# Adjusting the Fermi velocity of AgW3 (P2/m) by varying the strain along [010] under uniaxial stress

This section shows how the strain along [010] under uniaxial stress needed for a Fermi velocity of 3.85 ×10⁵ m/s in AgW3 (P2/m) can be found by calculation. We accept a deviation of 0.01 ×10⁵ m/s and use PBE in GPAW. The available settings are limited to -3, -2, -1 and 0 %, and the answer must be sought among these.

The first run, at 0 %, gives 3.67 ×10⁵ m/s. With the first run at an end of the range and its result too low, the remaining candidates lie on one side. -1 % is run next and gives 3.74 ×10⁵ m/s.

A linear estimate from the last two runs places the target near -2.6 %. The closest setting we can use is -3 %, and there the result is 3.93 ×10⁵ m/s. If we draw a straight line through the last two runs, it meets the target at roughly -2.2 %. We therefore take the nearest available setting, -2 %, and obtain 3.85 ×10⁵ m/s. This lies within the tolerance, and we stop the search at this point.